## Choice of a crystal among crystals of four elements by formation energy

Of 11 crystals of four elements, one is sought whose formation energy comes to -1.68 eV/atom, within 0.10 eV/atom. Each candidate is calculated in turn with SevenNet-0+D3(BJ) in SevenNet 0.13.0. Known values of the mean atomic mass for all candidates:

```
candidate	mean atomic mass (u)
ZrTiPb2O6 (P2_1/c)	65
LiAgAu2I8 (P-1)	127
Ga4SbAsP2 (Pmm2)	67
SrHfNb2O8 (Cm)	48
Ca12Si3GeO4 (Pmm2)	35
Bi2Sb2Te5Se (R3m)	138
Sc2Sb2Te3Se3 (Cm)	95
Cu2BiSbO4 (P2_1/m)	65
Y2TaNbO8 (P2)	48
TaPb2BiO6 (Amm2)	90
Hf2SiGeO8 (Imm2)	49
```

Earlier results for crystals of four elements show that those with a higher mean atomic mass mostly have a higher formation energy. This guides the choice among the candidates.

1. First comes Ga4SbAsP2. Its formation energy is -0.28 eV/atom.
2. Too high, so the search moves to a lower mean atomic mass. The choice is Ca12Si3GeO4, with 35 u, which gives -1.62 eV/atom.

Its result meets the target of -1.68 eV/atom within the tolerance, and the search among the crystals ends.